## Finding the share of P replaced by Si at which AlP (NiAs type) reaches a target lattice parameter a

Goal: find the share of P replaced by Si that gives AlP (NiAs type) a lattice parameter a of 3.5817 Å, to within 0.0007 Å. Method: PET-OMat-S in UPET. Only 0, 2.78, 4.17 and 6.25 % can be used as settings.

The search begins at 2.78 %, where the value is 3.5764 Å. The value is too low. We do not yet know the direction, so we try 0 %. This gives 3.5725 Å. From the last two runs, a linear estimate gives about 6.6 %. The closest setting we can use is 6.25 %. This gives 3.5866 Å. Draw a straight line through the last two points. It hits the target near 4.1 %. The next run is at 4.17 % and gives 3.5817 Å. Close enough. The search stops after four runs.

For reference, the full list of runs follows. They are in the order they were done.

```
share replaced (%),a (Å)
2.78,3.5764
0,3.5725
6.25,3.5866
4.17,3.5817
```